# The bulk modulus of crystals of two elements and the choice of a candidate

Which of 16 crystals of two elements has a bulk modulus of 32.2 GPa, within 7.0 GPa? The bulk modulus is calculated with PET-OMat-S in UPET 0.3.1 for one candidate at a time. The volume per atom of every candidate is known from previous calculations and is collected in the following table.

\begin{tabular}{lrr}
\hline
candidate & structure & volume per atom (Å³) \\
\hline
CsF & rock salt & 28.62 \\
CoAu4 & I4/m & 16.79 \\
NbP & WC type & 16.21 \\
Mg3Sn & Cu3Au type & 22.48 \\
NaN3 & R-3m & 15.20 \\
WP2 & P-6m2 & 16.81 \\
HfSe2 & I-42d & 35.29 \\
YAu & CsCl type & 23.40 \\
Co3Cu & P4/mmm & 11.12 \\
Co7Ru & Cmm2 & 11.14 \\
Mg2Ni & I4/mcm & 17.08 \\
Cu5W & P6\_322 & 12.69 \\
LuBi & rock salt & 30.44 \\
YH3 & ReO3 type & 19.30 \\
Co3Pb2 & R-3m & 17.05 \\
TaN & rock salt & 10.78 \\
\hline
\end{tabular}

Among crystals of two elements, a larger volume per atom has mostly gone together with a lower bulk modulus in earlier results, and the choice of candidates follows this trend.

The calculation for the first candidate, Co3Pb2, yields 67.0 GPa. Too high a result calls for a larger volume per atom. The choice falls on YH3, whose volume per atom is 19.30 Å³, and it gives 36.6 GPa. The value matches 32.2 GPa within the tolerance, so this is the crystal sought.